Matching a set change in volume per atom among gallium-doped crystals

Which of 11 gallium-doped crystals has a change in volume per atom of 2.28 %, within 0.10 %? The change in volume per atom is calculated with HSE06 in the unnamed plane-wave code, one candidate at a time. Candidates and their distance to the site's neighbours, known from earlier calculations:

```
candidate	crystal structure	defect	mean distance to neighbours (Å)
NbAlRu2	Heusler	Ga-doped, cell of 32 atoms	2.66
Ti4Co7Ge6	Im-3m	Ga-doped, cell of 34 atoms	2.41
AlPt	P2_13	Ga-doped, cell of 32 atoms	2.74
Sc3InN	Pm-3m	Ga-doped, cell of 35 atoms	3.11
ZnAlPS	R3m	Ga-doped, cell of 64 atoms	2.39
CdAg2SiS4	Pmn2_1	Ga-doped, cell of 32 atoms	2.28
CaGe2O5	Pbam	Ga-doped, cell of 32 atoms	1.91
BN	wurtzite	Ga-doped, cell of 72 atoms	1.79
ZrB2	P6/mmm	Ga-doped, cell of 24 atoms	2.01
RhSn2	I4/mcm	Ga-doped, cell of 24 atoms	3.18
Zn4BeTe2Se3	Imm2	Ga-doped, cell of 30 atoms	2.66
```

The choice is guided by earlier results for gallium-doped crystals: where the distance to the site's neighbours is larger, the change in volume per atom is mostly smaller. The search starts with Ga-doped CaGe2O5, which gives 1.34 %. Too low, so next is Ga-doped BN, with its smaller distance to the site's neighbours (1.79 Å). It comes out at 2.33 %. This is the crystal the search was for, and no further candidate is checked.